Which of 12 crystals that contain titanium has a maximum zone-centre phonon frequency without LO shift of 263.6 cm⁻¹ within 20.0 cm⁻¹? Candidates are calculated one at a time with SevenNet-l3i5 in SevenNet. Candidate volumes per atom from earlier calculations are tabulated below.

\begin{tabular}{lrr}
\hline
candidate & structure & volume per atom (Å³) \\
\hline
TiNbGe2 & R-3m & 17.7 \\
Mg2ZrTiO6 & P4/mmm & 12.7 \\
TiPb3O6 & P4/mmm & 14.3 \\
Ba3ZrTi2S9 & P4mm & 23.8 \\
TiFe & CsCl type & 12.9 \\
TiTa2CN2 & Cm & 11.5 \\
SrTi2SnO6 & P4/mmm & 12.3 \\
HfTiN & Pmn2\_1 & 13.9 \\
SrZrTi2O6 & P4/mmm & 11.7 \\
TiAl3O6 & R3 & 9.3 \\
TiC & rock salt & 10.2 \\
TiAlSb2 & P-4m2 & 30.9 \\
\hline
\end{tabular}

Earlier results for crystals that contain titanium show that a larger volume per atom mostly goes with a lower maximum zone-centre phonon frequency without LO shift. This guides the choice among crystals that contain titanium.

First run: TiTa2CN2, giving 724.3 cm⁻¹. The last value is too high. Moving to a larger volume per atom, the next candidate is Ba3ZrTi2S9, with 23.8 Å³. It gives 413.6 cm⁻¹. A straight line through the last two results places the target at a volume per atom of about 29.7 Å³. Of the remaining candidates, TiAlSb2 is nearest, at 30.9 Å³, and gives 250.4 cm⁻¹. This crystal is the one sought. The search is complete.